Our task is to locate the share of N replaced by B that brings the lattice parameter c of Hf3CN2 (P-3m1) to 7.8905 Å, within 0.0070 Å, by means of PET-OMAD-S calculations in UPET. The search is restricted to the settings at which runs can be performed, namely 0, 5.56, 12.5 and 25 %.

At 5.56 %, the initial run gives 7.8644 Å. The value falls short of the target, but one run does not tell us which way to proceed. We therefore try 0 %, which gives 7.8422 Å. A straight line through the last two runs reaches the target at about 12.1 %. The nearest available setting is 12.5 %, which gives 7.8896 Å. This value is close enough to 7.8905 Å, and the search is complete after three runs.

All of the runs described so far are summarised below in the order of their execution.

| share replaced (%) | c (Å) |
|---|---|
| 5.56 | 7.8644 |
| 0 | 7.8422 |
| 12.5 | 7.8896 |